The aim is to find the biaxial strain in the (001) plane at which the mean nearest-neighbour distance of Al3GaIn2N6 (Cm) comes to 1.9267 Å, within 0.0010 Å. Calculations with PBE in VASP are used for this. The runs are restricted to the settings -3.6, -2.4, -1.2 and 0 %. Intermediate values cannot be computed.

The first run, at 0 %, gives 1.9532 Å. As stretching a crystal usually moves its atoms apart, and the present result is too high, the setting -1.2 % lies on the appropriate side. Its run gives 1.9447 Å. By a linear estimate from the last two runs, the target lies near -3.7 %. The closest available setting, -3.6 %, gives 1.9263 Å. This is within the tolerance, and the search ends here.